The biaxial strain in the (010) plane at which PdGe (Pnma) attains a chosen volume per atom

We next determine the biaxial strain in the (010) plane that gives PdGe (Pnma) a volume per atom of 15.862 Å³, within 0.010 Å³, through a series of PBEsol calculations in VASP. Runs are available at -2, -1, 0, +1 and +2 % and at no other settings.

Our first calculation was done at +2 %. It yields 15.902 Å³. The value so far is too high. Since stretching a crystal usually gives it more volume, the next run moved to 0 %, which gave 15.833 Å³.

A straight line through the last two runs reaches the target at about +0.8 %. The nearest available setting is +1 %, which gives 15.882 Å³. We could not find a setting within the tolerance of the target. The neighbouring settings 0 % and +1 % give results on either side of 15.862 Å³, and +1 % is the closer one at 15.882 Å³. A linear estimate between them reaches the target near +0.6 %.